The aim was to find the pressure that brings the lattice parameter a of PtRu9 (P-6m2) to 2.740 Å, within 0.001 Å. I calculated it with SevenNet-l3i5 in SevenNet 0.13.0. I can only run the calculation at the following settings: 0, 1.5, 3 and 4.5 GPa.

A first calculation at 0 GPa gives 2.745 Å. So far the value is too high. Since pressure usually shortens the lattice parameters, I moved to 3 GPa, which gives 2.736 Å.

A straight line through the last two runs reaches the target at about 1.7 GPa. The nearest setting available is 1.5 GPa, which gives 2.740 Å. That result lies close enough to the target of 2.740 Å, and the search stops after three runs.